For ZrSeS (P3m1), the question is which number of layers brings the minimum direct gap to 1.144 eV, within 0.007 eV. Runs with rev-vdW-DF2 in CP2K 2026.2 settle it. All crystal structures were first relaxed with a different method, namely PBE+D3(BJ), and then used in these calculations. We are restricted to the settings 1, 2, 3 and 5 layers, since these are the only ones for which calculations can be run.

The search starts at 5 layers, where the calculation gives 1.085 eV. Because the opening run used a setting at the end of the range and fell short, every remaining candidate lies on a single side of it. We take 2 layers next and obtain 1.176 eV. With the target between the values at 2 layers and 5 layers, the next step is 3 layers, lying between these two. It yields 1.148 eV. With this result inside the tolerance, the search is complete. It took three runs.